We searched for the pressure that gave CdS (zinc blende) a minimum direct gap of 2.02 eV, within 0.01 eV. The calculations used G0W0@PBE in VASP. The crystal structures had been relaxed with PBEsol before these calculations. We could run the calculations at 0, 2, 4 and 6 GPa and at no other settings.

A first run at 0 GPa came out at 1.93 eV.

The first run sat at the edge of the available settings, and its value came out too low. That left one side to search. 2 GPa came next and gave 2.01 eV.

The target was 2.02 eV, and this result fell within the tolerance. The search ended.